### Which of the point defects in crystals that contain tellurium meets a target substitution energy

Among 8 point defects in crystals that contain tellurium, one with a substitution energy of 1.44 eV, within 0.07 eV, is sought. Each candidate gets a separate PBE+D3 calculation in CP2K. The change in volume per atom of every candidate is known from earlier calculations:

<table>
<tr><th>candidate</th><th>crystal structure</th><th>defect</th><th>change in volume (%)</th></tr>
<tr><td>Sn4Te3Se2S3</td><td>Pm</td><td>Br-doped, cell of 24 atoms</td><td>1.616</td></tr>
<tr><td>Sn2TeSeS2</td><td>P3m1</td><td>Bi-doped, −0.75% biaxial strain in the (0001) plane, cell of 24 atoms</td><td>3.559</td></tr>
<tr><td>Sn2TeS3</td><td>R-3m</td><td>Bi-doped, cell of 24 atoms</td><td>-0.571</td></tr>
<tr><td>BiSbTe2Se</td><td>R3m</td><td>P-doped, cell of 35 atoms</td><td>-1.469</td></tr>
<tr><td>ZnSnTe2</td><td>R3m</td><td>Hg-doped, cell of 28 atoms</td><td>1.286</td></tr>
<tr><td>GaAgTe2</td><td>I-42d</td><td>Zn-doped, cell of 32 atoms</td><td>0.293</td></tr>
<tr><td>CdTe</td><td>zinc blende</td><td>As-doped, cell of 32 atoms</td><td>-1.528</td></tr>
<tr><td>Sb2Te2S</td><td>P1</td><td>Bi-doped, cell of 30 atoms</td><td>1.150</td></tr>
</table>

Within point defects in crystals that contain tellurium, earlier results indicate that the substitution energy is mostly lower where the change in volume per atom is larger. This guides which candidate comes next.

The first run, on Bi-doped Sn2TeS3, yields 0.89 eV. Since the result lies below the target, As-doped CdTe comes next, with a smaller change in volume per atom of -1.528 %. Its value is 1.50 eV. As-doped CdTe meets the target with 1.50 eV, after two runs.